# Finding the biaxial strain in the (010) plane that gives SiGe (Cm) a wanted maximum zone-centre phonon frequency without LO shift

We want the maximum zone-centre phonon frequency without LO shift of SiGe (Cm) to be 529.40 cm⁻¹, within 2.00 cm⁻¹, and vary the biaxial strain in the (010) plane to get there. The calculations use Tersoff in LAMMPS. Possible runs are restricted to the settings -1.6, -0.8, 0, +0.8 and +1.6 %.

Run 1 is at 0 %. It gives 510.74 cm⁻¹. This is too low, and one run does not show which way to go, so a second run is made at -1.6 %. It gives 530.40 cm⁻¹. With this, the target 529.40 cm⁻¹ is met within the tolerance. The search is complete.